**Finding a set Debye temperature among crystals of three elements**

Aim: find which of 13 crystals of three elements has a Debye temperature of 359 K, within 10 K. The Debye temperature is calculated with PBE in SIESTA, one candidate at a time.

For each candidate, earlier calculations provide the volume per atom. These values are listed below.

```
candidate	volume per atom (Å³)
Li6SeC (P-6m2)	13.78
RuOsP4 (P2_1/c)	15.00
MgHfO3 (R32)	11.86
HfPbO3 (cubic perovskite)	14.38
Li2MgSn (P4/mmm)	19.54
Mg4SiGe (P4/mmm)	22.09
HfSO (P2_13)	15.46
LaAl3Ag2 (P6/mmm)	20.28
Al2CdSe4 (spinel)	23.67
K4SnTe4 (P-43m)	42.80
LiMgSn (half-Heusler)	22.71
SrFeO3 (cubic perovskite)	11.44
TaVN2 (P-6m2)	9.89
```

Among crystals of three elements, a larger volume per atom mostly goes with a lower Debye temperature, according to earlier results. We use this to choose the next candidate.

The search starts with K4SnTe4. Result: 121 K. Below the target. Next candidate: LiMgSn, with a smaller volume per atom of 22.71 Å³. Result: 228 K. This is too low. The next choice is HfSO, whose volume per atom is smaller, at 15.46 Å³. It gives 358 K. It matches 359 K within the tolerance. The search ends with this crystal.